# Screening crystals that contain oxygen for a given elastic constant C11

Question: which of 10 crystals that contain oxygen reaches an elastic constant C11 of 254 GPa, within 8 GPa? Candidates are taken one by one and calculated with r2SCAN in the unnamed code. For each candidate, the formation energy is already available from earlier work. The table lists them.

| candidate | structure | formation energy (eV/atom) |
|---|---|---|
| Li2TaNbO6 | R-3 | -2.849 |
| SrMnWO6 | P312 | -2.552 |
| BaNbO3 | cubic perovskite | -3.116 |
| Al2MoO6 | P4_2/mnm | -2.717 |
| GaPb2SbO6 | P4/mmm | -1.527 |
| LiAlO2 | P4_12_12 | -2.959 |
| ScAlO3 | R-3 | -3.523 |
| MgGaInO4 | R3m | -2.252 |
| LiInAg6O4 | R-3m | -0.387 |
| GaAgO2 | R-3m | -1.423 |

In previous results for crystals that contain oxygen, the elastic constant C11 is mostly lower when the formation energy is higher. That trend guides which candidate to try. For Al2MoO6, the first candidate, the result is 322 GPa. Too high, so a higher formation energy is wanted next. MgGaInO4, with -2.252 eV/atom, gives 258 GPa. This crystal is the one that was looked for, so the search stops here.